# HgSe (P3_121): the biaxial strain in the (10-10) plane that gives a wanted density

At which biaxial strain in the (10-10) plane does the density of HgSe (P3_121) reach 8.87 g/cm³, within 0.02 g/cm³? Calculations with PBEsol in Quantum ESPRESSO answer this. The calculations are limited to 0, +1.5, +3 and +4.5 %.

The first run, at 0 %, gives 9.15 g/cm³. So far the result is too high, and stretching a crystal usually lowers its density. The search therefore moves to +3 %, with 8.86 g/cm³.

The target, 8.87 g/cm³, is met within tolerance, and the search ends. Between the runs, an interpolation puts exactly 8.87 g/cm³ near +2.90 %.